**Looking through crystals that contain silicon for the right density**

Here is how I searched 10 crystals that contain silicon for a density of 12.549 g/cm³, to within 0.200 g/cm³. Each candidate was calculated separately with PET-OMat-S in UPET 0.3.1. Here are the candidates with their mean atomic mass, which I had beforehand:

```
candidate           mean atomic mass (u)
KNaSi7 (P3m1)                       28.7
Ni2Pt2SiGe (P-6m2)                 101.4
SmRuSi (P4/nmm)                     93.2
HfMnSi2 (Pmn2_1)                    72.4
ZrSi2C3 (I-4m2)                     30.6
ZrTi2PdSi4 (Pmmm)                   50.7
TiNbW2Si4 (Pmm2)                    77.6
MnCu2SiS4 (Pmn2_1)                  42.3
ZrHf7Si8 (Cmmm)                     97.8
Pd8Si7Ge (Pm)                       70.0
```

I chose with one rule in mind: for crystals that contain silicon, earlier results show the mean atomic mass and the density mostly rise together, so a higher mean atomic mass points to a higher density.

For ZrSi2C3, my first calculation, I got 4.101 g/cm³. Too low. Next I took Ni2Pt2SiGe, whose mean atomic mass is higher (101.4 u), and got 12.665 g/cm³. That makes this the crystal I was after, matching 12.549 g/cm³ closely enough.